Calculations with MACE-MPA-0+D3(BJ) in MACE 0.3.16 were used to establish at which strain along [1-100] under uniaxial stress the volume per atom of Si3N4 (P31c) comes to 10.514 Å³, with a tolerance of 0.004 Å³. No settings other than 0, +0.5, +1 and +1.5 % are accessible in the calculations.

The first run, at +1.5 %, gave 10.541 Å³. Because stretching a crystal usually gives it more volume, a result that is too high indicates on which side the next setting lies. +1 % was therefore run, giving 10.514 Å³. This lies within the tolerance, and the search was completed.